Target: a density of 3.447 g/cm³ ± 0.008 g/cm³ for VSi5C6 (P-4m2). The setting varied is pressure, and each run is a PET-OMat-S calculation in UPET 0.3.1. The available settings are limited to 0, 2.5, 5, 7.5 and 10 GPa.

A first calculation at 0 GPa returns 3.406 g/cm³. The value so far is too low. Since pressure raises the density, the next run used 5 GPa, which gave 3.488 g/cm³. From a linear estimate the target should lie at roughly 2.5 GPa. The run is made at 2.5 GPa, the closest available setting, and returns 3.448 g/cm³. This is within the tolerance of the target, so the search ends here.